I searched for the pressure that gave FeNiPt2 (P4/mmm) a lattice parameter a of 3.8560 Å within 0.0010 Å, calculating each setting with PBE in GPAW. I was limited to runs at 0, 1.5, 3 and 4.5 GPa, so no intermediate settings were tried.

At 0 GPa, the first result was 3.8646 Å. The result so far was too high, and pressure usually shortens the lattice parameters. That pointed to 3 GPa as the next setting, which gave 3.8484 Å. A linear estimate from the previous two points gave about 1.6 GPa. I ran the nearest available setting, 1.5 GPa, which gave 3.8564 Å. That was within the tolerance of the target, so the search stopped there.